## Locating the share of Ga replaced by In that yields a desired Young's modulus for Ga6Sb5As (Cm)

The aim is a Young's modulus of 57.50 GPa (tolerance 0.90 GPa) for Ga6Sb5As (Cm), to be reached by varying the share of Ga replaced by In. Calculations use PET-OMat-S in UPET. Runs can be carried out only at 16.7, 50, 83.3 and 100 %, with no intermediate settings.

A first calculation at 100 % returns 47.49 GPa. The opening run at the edge of the range produced a value that is too low. With one side excluded, the search continues at 50 %, which yields 57.22 GPa. This value falls inside the tolerance, which concludes the search.